Sought: the biaxial strain in the (0001) plane at which the volume per atom of Hf5NbN6 (P-3m1) reaches 11.286 Å³, within 0.010 Å³. This is answered by calculations with PET-OMAD-S in UPET 0.3.1. Only the settings -1, -0.5, 0, +0.5 and +1 % can be used for runs.

At 0 %, the first result is 11.228 Å³. So far the result is too low. It is known that stretching a crystal usually gives it more volume. The next setting was therefore +1 %, which gave 11.350 Å³.

A linear estimate from the last two runs puts the target near +0.48 %. The closest setting available is +0.5 %, which gives 11.292 Å³. This result lies within the tolerance, so no further runs are needed. Total: three runs.